Calculations with PBE in VASP 6.6.1 seek the strain along [001] under uniaxial stress at which the volume per atom of Ba2LuCu3O6 (P4/mmm) equals 15.26 Å³, within 0.01 Å³. The possible settings are 0, +0.8, +1.6 and +2.4 %. Values between them were not calculated.

The first run is made at 0 %. The result is 15.08 Å³.

The last result was too low. In general, stretching a crystal usually gives it more volume. This led to +1.6 % as the next setting, with a result of 15.26 Å³. This is within the tolerance, and the search ended.